## Matching a target quasiparticle mass enhancement within crystals that contain germanium

The task is to find, among 11 crystals that contain germanium, one with a quasiparticle mass enhancement of 1.282, to within 0.030. Each candidate needs its own PBEsol+DMFT calculation in w2dynamics. A separate r2SCAN relaxation fixed the crystal structures before this step. The DMFT results are for the paramagnetic state at 600 K.

Earlier calculations give the maximum lasting d-shell moment for every candidate. We collect these values in the following table.

| candidate | structure | max. lasting moment of a d shell (μB) |
|---|---|---|
| ZrNiGe | P6_3mc | 0.0 |
| TaNb2Ge6 | C222 | 0.1 |
| VGe2 | I4/mmm | 0.2 |
| ZrTiSi3Ge | C2 | 0.1 |
| TaVGe | I4/mmm | 0.9 |
| Ni3Ge | Cu3Au type | 0.1 |
| AlCoGe | P4_2/mmc | 0.1 |
| CoGe2 | fluorite | 0.1 |
| NiPdGe | P4/nmm | 0.0 |
| TiNi4Ge3 | Im-3m | 0.3 |
| Fe2SiGe | P2_1 | 0.5 |

For crystals that contain germanium, previous calculations show that maximum lasting d-shell moment and quasiparticle mass enhancement mostly rise together. A larger maximum lasting d-shell moment thus points to a larger quasiparticle mass enhancement, and we choose accordingly.

The search begins with TaNb2Ge6. The calculation yields a quasiparticle mass enhancement of 1.050. Since the value falls short of the target, TiNi4Ge3 comes next, with a larger maximum lasting d-shell moment of 0.3 μB. It gives 1.277. The value is close enough to 1.282, so this crystal is the answer.